The goal was to identify which of 11 crystals of space group P4/nmm that contain silicon has an elastic constant C33 of 339.8 GPa to within 7.0 GPa. For this purpose, the elastic constant C33 was calculated with PET-OMat-S in UPET 0.3.1, one candidate after another.

For each candidate, the formation energy obtained in earlier calculations is given in the table below.

| candidate | formation energy (eV/atom) |
|---|---|
| ScTiSi | -0.687 |
| ZrTiSi | -0.769 |
| HfCoNiSi2 | -0.754 |
| NbSiAs | -0.592 |
| TiVSi | -0.404 |
| MoSiGe | -0.297 |
| NbSiBi | -0.179 |
| WSiGe | -0.120 |
| NbSiP | -0.679 |
| LiZrSiP | -0.866 |
| HfTiSi | -0.719 |

The choice of candidates was guided by earlier results for crystals of space group P4/nmm that contain silicon, in which a higher formation energy mostly goes together with a higher elastic constant C33. For the first candidate, LiZrSiP, we obtain an elastic constant C33 of 125.3 GPa. As the value lies below the target, the search continued with WSiGe, which has a higher formation energy of -0.120 eV/atom and gives 345.6 GPa. This candidate is accordingly the crystal in question, which brought the search to an end.